### Finding the share of Zn replaced by Cd that gives ZnS (zinc blende) the wanted lattice parameter a

The aim here is to find the share of Zn replaced by Cd at which ZnS (zinc blende) has a lattice parameter a of 5.7096 Å, within 0.0200 Å. The calculations use PBEsol in VASP 6.6.1. Runs exist for 0, 25, 50, 75 and 100 % and for no other settings.

A first calculation at 0 % comes out at 5.3579 Å. At the end of the range, the first run gave a value that is too low. That leaves settings on one side only. Next is 50 %, which gives 5.5931 Å.

From the last two runs, a linear estimate gives roughly 75 %. The next run is at 75 %, the nearest available, and gives 5.7117 Å. That counts as a match for the target, and the search ends here after three runs.

The table below lists every run from the text above, from first to last.

| share replaced (%) | a (Å) |
|---|---|
| 0 | 5.3579 |
| 50 | 5.5931 |
| 75 | 5.7117 |